The question is at which biaxial strain in the (001) plane the strain normal to the plane of VCuTeO (P4/nmm) reaches 0.7 %, to within 0.1 %. Calculations with VASP at the PBEsol level are used to answer it. Calculations are, however, available only at -1, -0.5, +0.5 and +1 %, so the answer must be drawn from these settings alone.

The first run, at +0.5 %, gives −0.4 %.

Because a crystal that is stretched in a plane usually gets thinner across it, a value that is too low indicates which side of the range to explore. The next run, at −0.5 %, yields 0.3 %.

A straight line through the last two runs reaches the target at about −1.07 %. The nearest available setting is −1 %, which gives 0.7 %.

With the target met to within the tolerance, nothing further is required.